Question: at which biaxial strain in the (11-20) plane does the strain normal to the plane of MgCdHgSe3 (P3m1) reach 1.48 %, within 0.10 %? Calculations with MACE-MPA-0 in MACE answer it. Runs are available only at -1.6, -0.8, +0.8 and +1.6 %.

The search starts at +1.6 %. The result is -1.33 %.
Current value: too low. It is known that a crystal that is stretched in a plane usually gets thinner across it. That points to -0.8 %, which gives 0.72 %.
The last two runs, joined by a straight line, point to about -1.69 %. The closest available setting is -1.6 %, which gives 1.48 %.
This is within the tolerance. The search ends.